# Screening crystals that contain gallium by band gap

Which of 13 crystals that contain gallium has a band gap of 0.904 eV, within 0.050 eV? We calculate the band gap with PBEsol in SIESTA 5.4.2, one candidate at a time.

Here are the candidates with their mean atomic mass, which is known in advance.

```
candidate           mean atomic mass (u)
GaSb (rock salt)                   95.74
Al3Ga2AsP4 (R3m)                   41.92
Li3GaO3 (R32)                      19.79
Ga4SbAs2P3 (Cm)                    64.34
GaInCu2Te4 (I-4)                  102.75
Sc5GaN6 (P-6m2)                    31.55
AlGa4As2P3 (Cm)                    54.86
Ga12Mo (Im-3)                      71.74
MnGa6 (Cmcm)                       67.61
V6GaPb (Pm-3)                      72.82
Y2Sc3GaN6 (P3m1)                   38.87
Ga2Tl2Te3Se (Cmcm)                126.25
NaGaTe2 (P4/mmm)                   86.98
```

Among crystals that contain gallium, earlier results suggest that the band gap is mostly smaller when the mean atomic mass is higher. The search makes use of this trend. A first calculation for MnGa6 gives 0.000 eV. Since the result is below the target, we look for a lower mean atomic mass. Sc5GaN6, at 31.55 u, gives 0.914 eV. The search ends here, as this crystal matches what we were looking for.